We are looking for a crystal among 13 crystals of space group Fm-3m with a density of 3.9 g/cm³, give or take 0.2 g/cm³. Each candidate is calculated in turn with PBE in VASP 6.6.1. The mean atomic mass is already known for every candidate, as listed below.

```
candidate  mean atomic mass (u)
Sc2MnFeO6                  29.7
Ba2TiRuO6                  52.0
FePb2H6                    52.9
K2SiF6                     24.5
Mg7Ta                      43.9
Ba2TaAlO6                  57.9
TaFePb2O6                  74.7
HgPb2TeO6                  83.9
NaGa3                      58.0
InPb2BiO6                  83.4
Sr2CuWSe6                  89.6
Cs2GaTlF6                  65.4
Zn3WS6                     57.2
```

Earlier results for crystals of space group Fm-3m show that those with a higher mean atomic mass mostly have a higher density. We use that to pick the next candidate. First up is InPb2BiO6, with a density of 9.1 g/cm³. To bring the value down, we choose a crystal with a lower mean atomic mass, namely K2SiF6 (24.5 u). The result is 2.6 g/cm³. A linear estimate based on the last two results lands at a mean atomic mass of about 36.3 u. The nearest remaining candidate, Sc2MnFeO6 (29.7 u), gives 4.8 g/cm³. The search ends here. From the numbers so far and the rule guiding the search, the crystal we want needs a mean atomic mass somewhere between 24.5 u and 29.7 u. None of the candidates still untested falls in that range, so we are stopping. The best we saw was Sc2MnFeO6, with 4.8 g/cm³.